The goal is the biaxial strain in the (111) plane at which RbF (rock salt) has a minimum direct gap of 6.425 eV, to within 0.008 eV. Each run uses TPSS in Quantum ESPRESSO 7.5. All crystal structures had been relaxed with PBEsol before these calculations. The available settings are 0, +0.8, +1.6 and +2.4 %. No others can be computed.

Start at 0 %. This gives 6.479 eV. The value from the first run is too high. That run used an extreme setting, so every remaining setting lies on one side. We try +0.8 % next and get 6.440 eV. The last step went the right way, but not far enough. We go further, to +1.6 %, and get 6.398 eV. +0.8 % and +1.6 % are neighbours, and the target of 6.425 eV falls between their results. Neither is close enough. The better of the two is +0.8 %, at 6.440 eV. Between them, a straight line crosses 6.425 eV at about +1.09 %.